Crystals of two elements with a prescribed maximum zone-centre phonon frequency without LO shift

The search covers 8 crystals of two elements, with a maximum zone-centre phonon frequency without LO shift of 236.90 cm⁻¹, within 10.00 cm⁻¹, as the aim. One candidate at a time is calculated with PET-OMAD-S in UPET 0.3.1.

The following table gives, for each candidate, the volume per atom obtained in earlier calculations.

```
candidate  structure  volume per atom (Å³)
NiSe2           Pa-3                  16.5
Ge3C5          P-43m                  10.1
TaAs2           C2/m                  17.7
Nb2Mo           Fmmm                  16.7
ZrC        rock salt                  12.7
InAu2       P6_3/mmc                  18.7
SrSn            Cmcm                  33.5
ScAl       CsCl type                  18.7
```

Among crystals of two elements, a larger volume per atom has mostly come with a lower maximum zone-centre phonon frequency without LO shift in earlier results, which guides the selection. Starting with Nb2Mo, the result is 198.48 cm⁻¹. Since the result is too low, NiSe2 is taken next, with its smaller volume per atom of 16.5 Å³. It gives 220.01 cm⁻¹. The result is too low, which points to a smaller volume per atom. The next candidate is therefore ZrC, with a volume per atom of 12.7 Å³, and it gives 398.67 cm⁻¹. No untried candidate has a volume per atom between 12.7 Å³ and 16.5 Å³, the interval indicated by the results and by the rule guiding the search. The search therefore stops, with the 220.01 cm⁻¹ of NiSe2 as the nearest result.